Goal: among 15 crystals that contain strontium, one with a longitudinal speed of sound of 7.66 km/s, within 0.10 km/s. Candidates run one by one with rigid-ion Morse in LAMMPS. Each candidate with its known mean atomic mass:

```
candidate	mean atomic mass (u)
SrMg3O4 (Pm-3m)	28
BaSrZrSnO6 (P4_2/mmc)	53
SrZrO3 (P4/mbm)	45
Sr3ZrTi2O9 (P4/mmm)	40
Ba3SrSn4O12 (Im-3m)	58
BaSr2O3 (Cmcm)	60
BaSrGe2O6 (P4/mmm)	47
SrO (NiAs type)	52
Sr2SiO4 (I4/mmm)	38
BaSrZrTiO6 (P4_2/mmc)	46
SrO (rock salt)	52
Sr2ZrSnO6 (Amm2)	48
SrCaZr2O6 (Imm2)	41
Sr2SiGeO6 (Pmma)	37
SrAl2SnO6 (P4/mmm)	36
```

Earlier results for crystals that contain strontium show that those with a higher mean atomic mass mostly have a lower longitudinal speed of sound. This guides the choice.

Beginning with BaSrGe2O6, the result is 7.02 km/s.

The result is too low, so SrCaZr2O6 follows, its mean atomic mass lower at 41 u. Result 7.70 km/s.

This crystal meets the target of 7.66 km/s within tolerance. Search ends.